Using VASP with r2SCAN+D3(BJ), we calculate the effective electron mass of 10 sheets that contain bismuth, one at a time, until one reaches 0.32 mₑ within 0.01 mₑ. We start from the band gap of the candidates, as found in earlier calculations.

\begin{tabular}{lrr}
\hline
candidate & form & band gap (eV) \\
\hline
BiSb5Te9 & 2 layers & 0.66 \\
AgBiCl2O & single layer & 1.37 \\
Bi3SbTe3Se3 & 2 layers & 0.71 \\
Bi2BrClO2 & 2 layers & 2.81 \\
LuBiS2O & single layer & 0.99 \\
BiSbS2I2 & 2 layers & 1.94 \\
BiTeCl & 3 layers & 0.44 \\
BiTeI & 3 layers & 1.02 \\
BiClO & 2 layers & 3.09 \\
BiSb5Te7Se2 & 2 layers & 0.55 \\
\hline
\end{tabular}

Earlier results for sheets that contain bismuth show that those with a larger band gap mostly have a larger effective electron mass, which guides our choice among them. Our first calculation, for Bi3SbTe3Se3, yields 0.11 mₑ. Since the value falls short, we try BiSbS2I2, whose band gap is larger at 1.94 eV. It gives 0.34 mₑ. The result is above the target. Next is AgBiCl2O, with a smaller band gap of 1.37 eV, giving 0.47 mₑ. The result for AgBiCl2O moved away from the target, against the rule of thumb, so the band gap is not all that counts. We continue the search. To bring the value down, the search moves to a smaller band gap and takes LuBiS2O (0.99 eV), which gives 0.13 mₑ. By a linear estimate the target lies at a band gap of about 1.20 eV. BiTeI (1.02 eV) is the nearest candidate left and gives 0.32 mₑ. The search ends here, since this crystal is the one that matches 0.32 mₑ.